The runs below search for the share of In replaced by Ga that gives AlIn3O6 (R3) a formation energy of -2.121 eV/atom, allowing 0.010 eV/atom either way. They were done with PBEsol in VASP 6.6.1. The settings covered by the runs are 0, 33.3, 66.7 and 100 %. No other settings can be checked with this data.

The first run, at 100 %, gives -2.251 eV/atom. The search started at one end of the available settings. That first value is too low, so the remaining candidates all lie on one side, and 66.7 % comes next. Its result is -2.148 eV/atom. Since the last step did not go far enough, 33.3 % is tried next, and it gives -2.074 eV/atom. The search ends without a match. Of the available settings, 33.3 % and 66.7 % are neighbours, and their results fall on either side of -2.121 eV/atom. Neither lies within the tolerance. The nearer one is 66.7 %, at -2.148 eV/atom. Interpolating linearly between them gives about 55 % for the target.